### Going through crystals that contain nickel to match a Fermi velocity

Which of 8 crystals that contain nickel has a Fermi velocity of 6.797 ×10⁵ m/s, within 0.200 ×10⁵ m/s? To find out, we run RPBE calculations in VASP 6.6.1, one candidate per run. From earlier calculations we already know the mean nearest-neighbour distance of each candidate:

| candidate | mean nearest-neighbour distance (Å) |
|---|---|
| GaNi (CsCl type) | 2.553 |
| FeNi2Pt (P3m1) | 2.557 |
| Al2Ni (P-3m1) | 2.498 |
| NiSi (CsCl type) | 2.473 |
| AlNiCu2 (F-43m) | 2.531 |
| NiW2 (I4/mmm) | 2.680 |
| FeNi2Rh (P3m1) | 2.553 |
| NiAg2Pd (Pmmm) | 2.778 |

We can lean on earlier results here. For crystals that contain nickel, a larger mean nearest-neighbour distance mostly comes with a lower Fermi velocity. We start with FeNi2Pt, whose Fermi velocity comes out as 2.566 ×10⁵ m/s. The result lies below the target. The next candidate therefore has a smaller mean nearest-neighbour distance, namely NiSi at 2.473 Å, and gives 6.739 ×10⁵ m/s. Here we have it: this crystal is the one we wanted.